The aim was to find, among 15 crystals of space group Pnma, a crystal whose minimum direct gap is 2.2 eV to within 0.2 eV. Each candidate was calculated separately using HSE06 in VASP 6.6.1. Before these calculations, the structures were relaxed with a different method, PBE.

For guidance, the table gives the known mean atomic mass of every candidate.

```
candidate  mean atomic mass (u)
VCdAgO4                   47.89
GaInO3                    46.51
BiF3                      66.49
GeAs2S4                   50.10
TiO2                      26.62
SnAs2S4                   56.68
BiSbSe3                  113.53
LaScO3                    46.37
BiSeI                    138.28
PbAs2S4                   69.33
Sc2PbS4                   60.76
CdSbS2Cl                  66.75
Sc2Se3                    65.37
CaF2                      26.02
CsI3                     128.40
```

Earlier results for crystals of space group Pnma show that those with a higher mean atomic mass mostly have a smaller minimum direct gap, and this is used to guide the choice of candidates. The first candidate is CaF2, with a calculated minimum direct gap of 9.6 eV. That is too high, so the next candidate should have a higher mean atomic mass: BiSeI, at 138.28 u. It gave 2.3 eV. The result agrees with 2.2 eV, which identifies this crystal as the one sought.